# Screening crystals of space group Cm for a target formation energy

There are 13 crystals of space group Cm. We need one with a formation energy of −2.358 eV/atom within 0.040 eV/atom. Each candidate is run separately with PBE in VASP. Candidates and their known mean atomic mass:

```
candidate	mean atomic mass (u)
Ta2VMoO8	53.07
ReWP4	82.32
AlGa4InSb6	95.94
GeSnSb2Te2Se3	103.00
In8TeSeS6	82.34
TiTa5C2N4	86.06
Li2Pd7Pt7	132.77
SiGePb	102.64
AlGa3In2Sb6	99.70
ZnCdPBr	72.17
Si3Ge8Sn2Pb	79.28
Al5Ga2As6P	53.92
Ta5NbW6	175.06
```

Guide for the choice: among crystals of space group Cm, a higher mean atomic mass has mostly come with a higher formation energy in earlier results.

1. Run 1 is ReWP4. The formation energy comes out at −0.320 eV/atom.
2. Too high, so we look for a lower mean atomic mass. Ta2VMoO8 has 53.07 u. It gives −2.375 eV/atom.

This is the crystal in question, and the search is done.